Volume per atom of Zr2Ti3N5 (I4/mmm) and the biaxial strain in the (001) plane required for a given value

The task is to find the biaxial strain in the (001) plane at which Zr2Ti3N5 (I4/mmm) has a volume per atom of 10.929 Å³, to within 0.020 Å³. The answer is sought through PBE calculations in SIESTA 5.4.2. Runs can be performed only at -1.5, -0.75, 0, +0.75 and +1.5 %.

Starting at 0 %, one obtains 10.804 Å³. It is known that stretching a crystal usually gives it more volume. With the current value too low, the appropriate next setting is therefore +1.5 %, giving 11.050 Å³.

From the last two runs, a linear estimate puts the target at about +0.76 %. At +0.75 %, the nearest setting to this, the result is 10.926 Å³. This falls within the tolerance of the target, so the search ends.